**Setting the volume per atom of SrRuO3 (I4/mcm) by adjusting the strain along [100] under uniaxial stress**

Using PBEsol as run in the unnamed code, calculations are performed for SrRuO3 (I4/mcm) at several values of the strain along [100] under uniaxial stress until its volume per atom lies within 0.01 Å³ of 11.94 Å³. For this question, the available settings are -0.75, 0, +0.75 and +1.5 %. Runs at any setting in between cannot be made.

The search begins at 0 %, where the result is 11.87 Å³. Stretching a crystal usually gives it more volume, as is known from physics. With the current value too low, this fixes the side on which the next setting lies, and +0.75 % was therefore run. Its result was 11.91 Å³. A straight line through the last two results reaches the target at about +1.31 %. The nearest available setting is +1.5 %, which gives 11.94 Å³. This result lies close enough to the target, so no further runs are needed.

The runs discussed so far are summarised in the table below, which keeps the order in which they were performed.

```
strain (%),volume per atom (Å³)
0,11.87
0.75,11.91
1.5,11.94
```